A prescribed density for MgZn2O3 (P-3m1) and the pressure required to reach it

The following question is considered: at which pressure is a density of 5.815 g/cm³ obtained for MgZn2O3 (P-3m1), within 0.020 g/cm³? It is answered by calculations with PBE in VASP. The settings open to calculation are restricted to 0, 3, 6, 9 and 12 GPa.

At 12 GPa, the first run yields 5.998 g/cm³.

The value obtained so far is too high. Since pressure raises the density, the next run is made at 6 GPa, which gives 5.820 g/cm³. This value lies within the tolerance of the target, so the search is concluded after two runs.